Suppose we want the lattice parameter a of Sc4Al3InN8 (P2/m) to be 5.3860 Å, give or take 0.0030 Å. What share of Al replaced by Ga is needed? Calculations with r2SCAN, using the unnamed code, will tell us. Only the following settings are available for the runs: 0, 33.3, 66.7 and 100 %.

We begin at 33.3 %, which gives 5.3957 Å. This is above the target. To see which way to move, we need a second run, so we try 100 % and get 5.4855 Å.

We moved in the wrong direction. Going to the other side, at 0 %, gives 5.3876 Å. This is within the tolerance, so the search ends here.